To find a crystal among 12 crystals of space group C2/c with a band gap of 1.2 eV, within 0.2 eV, the candidates were calculated one by one with r2SCAN, using VASP 6.6.1. These calculations were based on structures that had earlier been relaxed with r2SCAN+D3(BJ).

For all candidates, the mean atomic mass had already been established. It is listed below.

| candidate | mean atomic mass (u) |
|---|---|
| SiF4 | 20.82 |
| HfTiS4 | 59.10 |
| SnF4 | 38.94 |
| RuO4 | 33.01 |
| TiBr4 | 73.50 |
| VO4 | 22.99 |
| TiCl4 | 37.93 |
| VTe4 | 112.27 |
| PbF4 | 56.64 |
| VS4 | 35.84 |
| GeSe2 | 76.86 |
| GeF4 | 29.72 |

In selecting candidates, I relied on the trend found earlier for crystals of space group C2/c: those with a higher mean atomic mass mostly showed a smaller band gap.

Starting with VTe4, the band gap was found to be 0.0 eV. To bring the value up, the search moved to a lower mean atomic mass: GeSe2, with 76.86 u, gave 1.3 eV. This was the crystal that had been sought, and the search ended there.